Locating a target longitudinal speed of sound among crystals that contain silver

Which of the 13 crystals that contain silver reaches a longitudinal speed of sound of 3.5 km/s, within 0.1 km/s? To answer this, EAM calculations in LAMMPS are run for one candidate at a time.

Already known for all candidates, the mean atomic mass is listed below.

```
candidate     structure  mean atomic mass (u)
Ag3Pt        Cu3Au type                 129.7
CoAg               Cmmm                  83.4
Fe6AgPt          P4/mmm                  79.8
Al2Ni2CuAg5          Pm                  77.4
Al3Ag            I4/mmm                  47.2
CoCu2Ag            Cmmm                  73.5
Ni3CuAg2           P3m1                  75.9
CoAg3        Cu3Au type                  95.6
AgAuPt2            C2/m                 173.8
Cu2Ag3           P4/nmm                  90.1
Ag2Au2Pt           P2/m                 161.0
AlAg8            I4/mmm                  98.9
AgAu             P4/mmm                 152.4
```

Guiding the choice is a trend seen in earlier results for crystals that contain silver, where a higher mean atomic mass mostly goes with a lower longitudinal speed of sound.

A first calculation, for Al2Ni2CuAg5, yields a longitudinal speed of sound of 4.4 km/s.

Too high. Next comes Ag2Au2Pt, whose mean atomic mass is higher, at 161.0 u, and its result is 3.5 km/s.

With this result, the crystal sought has been found.